Screening crystals that contain iodine for a target band gap

I ask which of 12 crystals that contain iodine has a band gap of 0.7 eV, within 0.1 eV, and calculate the band gap for one candidate at a time with PBE in VASP.

From earlier calculations, the candidates have the volumes per atom shown here.

| candidate | volume per atom (Å³) |
|---|---|
| Na2ICl (R-3m) | 28.8 |
| VHI (P6_3/mmc) | 23.7 |
| La2Ir2I (P6_3/mmc) | 29.3 |
| ScSnSe2I (I-4m2) | 34.2 |
| Na3CuI4 (P-43m) | 40.6 |
| Rb2Au2I3Cl3 (Fmm2) | 37.7 |
| CsKICl (R3m) | 45.1 |
| Nb3As3I2Br (Cm) | 25.6 |
| KTlI2 (P-3m1) | 46.1 |
| CsSnIBr2 (P4/mmm) | 44.0 |
| Cs2TlBiI6 (Fm-3m) | 53.1 |
| Li3AuI4 (I4/mmm) | 28.0 |

In earlier results for crystals that contain iodine, crystals with a larger volume per atom mostly had a larger band gap. I rely on this when picking the next candidate. I start with KTlI2 and obtain 3.0 eV. The value exceeds the target. Next comes La2Ir2I, with a smaller volume per atom of 29.3 Å³, and it gives 0.0 eV. Drawing a straight line through the two latest results, I expect the target at a volume per atom of roughly 33.2 Å³. Among those left, ScSnSe2I, at 34.2 Å³, is nearest, and I obtain 0.7 eV. This crystal fits 0.7 eV, and it ends the search after three runs.